**Finding the biaxial strain in the (11-20) plane for a set minimum direct gap in BP (wurtzite)**

Here, r2SCAN calculations in Quantum ESPRESSO locate the biaxial strain in the (11-20) plane that gives BP (wurtzite) a minimum direct gap of 2.73 eV to within 0.01 eV. A separate method, HSE06, supplies the relaxed crystal structures used here. Runs are possible at 0, +0.75, +1.5 and +2.25 % only.

The initial setting is 0 %, and the result is 2.91 eV. The first result, from a setting at the end of the range, lies above the target. The remaining settings all lie on one side, and the search picks +0.75 % from them. This run returns 2.83 eV. A straight line through the last two runs reaches the target at about +1.69 %. The nearest available setting is +1.5 %, and it gives 2.73 eV. The value falls within the tolerance of the target, which ends the search.